The 10 crystals of space group P2_1/m considered here are calculated one at a time with PBEsol in VASP, until one gives an effective electron mass of 1.0 mₑ within 0.1 mₑ.

The table below lists the minimum direct gap for each candidate, taken from earlier calculations.

\begin{tabular}{lr}
\hline
candidate & minimum direct gap (eV) \\
\hline
SrSnO2 & 1.89 \\
NaClO3 & 5.14 \\
K2HBrO & 3.59 \\
GeSO3 & 3.19 \\
Na2SiSnCO7 & 3.23 \\
K2SiSnCO7 & 3.32 \\
HfGe2N4 & 1.83 \\
Li2SiSnCO7 & 3.33 \\
GaBiS3 & 1.54 \\
AgBi2S3Cl & 1.18 \\
\hline
\end{tabular}

In earlier results for crystals of space group P2_1/m, those with a larger minimum direct gap have mostly shown a larger effective electron mass. The search makes use of this.

The search begins with NaClO3, which gives 2.4 mₑ. The value lies above the target, so SrSnO2, whose minimum direct gap of 1.89 eV is smaller, is calculated next, giving 1.0 mₑ. As the value meets the target of 1.0 mₑ within the tolerance, the search ends with this crystal.